The question here is at which biaxial strain in the (0001) plane the in-plane stress of VSn4SeS9 (P3m1) reaches -4.0 GPa, within 0.3 GPa. We answer it with PBE+D3(BJ) calculations in VASP. The available settings for this search are -2.4, -1.2, +1.2 and +2.4 %, so the answer has to be taken from these alone.

We begin at -1.2 %, which yields -1.8 GPa. With the value too high, the choice of the next setting follows from the fact that more stretching needs more tensile stress. Accordingly, -2.4 % is tried next, and it yields -3.9 GPa. This lies within the tolerance, which completes the search.